### Pressure as a handle on the lattice parameter c of Sr2HfTiO6 (P4/mmm)

At which pressure does the lattice parameter c of Sr2HfTiO6 (P4/mmm) come to 8.03 Å, within 0.01 Å? Calculations with PBE in VASP answer this. For this exercise, the available settings are limited to 0, 1.5, 3, 4.5 and 6 GPa.

A first calculation at 4.5 GPa yields 7.98 Å.

So far the result is too low, and it is known that pressure usually shortens the lattice parameters. The search therefore continues with 1.5 GPa and obtains 8.03 Å. Since this is within the tolerance, no further runs are needed. In total the search took two runs.